Which pressure brings the density of YAgO2 (P6_3/mmc) to 5.941 g/cm³? We accept results within 0.030 g/cm³. Each run is done with the unnamed plane-wave code at the r2SCAN level. Runs can be done at 0, 4, 8, 12 and 16 GPa and nowhere else. Any answer has to come from one of these settings.

The first run, at 0 GPa, gives 5.760 g/cm³. The search stands at a value that is too low. It is known that pressure raises the density. Following that, the next setting is 8 GPa. It gives 6.130 g/cm³. A straight line through the last two points hits the target near 3.9 GPa. Running at 4 GPa, the closest setting, gives 5.953 g/cm³. This value is close enough to the target of 5.941 g/cm³. The search took three runs.